To identify which of 9 crystals that contain oxygen has a density of 6.51 g/cm³ within 0.10 g/cm³, we compute the density of individual candidates sequentially with PBE in the unnamed plane-wave code. The following table gives the known mean atomic mass for all candidates.

| candidate | structure | mean atomic mass (u) |
|---|---|---|
| SrCaScVO6 | I-4 | 32.0 |
| Ba3EuO4 | Pm-3m | 78.5 |
| Mg4CdO5 | R-3m | 29.0 |
| Y2O3 | C2/m | 45.2 |
| NbBiO4 | Pnna | 61.0 |
| NaCuO2 | C2/m | 29.6 |
| Mn3SnO | R-3m | 59.9 |
| BaLiPrTeO6 | F-43m | 50.9 |
| LaY2AlO6 | P3m1 | 44.0 |

For crystals that contain oxygen, prior data suggest that the mean atomic mass and the density rise together: a higher mean atomic mass mostly coincides with a higher density. This relation is used to guide the search.

The initial candidate, NaCuO2, returns a density of 4.03 g/cm³.

The value lies below the target. The next candidate, NbBiO4, has a higher mean atomic mass of 61.0 u and gives 6.98 g/cm³.

The linear estimate based on the preceding two results gives a mean atomic mass of roughly 56.0 u. We therefore calculate Mn3SnO (59.9 u), the closest remaining candidate, and obtain 7.30 g/cm³.

For Mn3SnO, the value departed from the target against expectation, so the mean atomic mass alone does not determine the outcome. The search proceeds nonetheless. With the result too high, BaLiPrTeO6 is selected for its lower mean atomic mass (50.9 u). Its calculated value is 6.51 g/cm³.

Its result meets the target of 6.51 g/cm³, so this is the crystal that was looked for.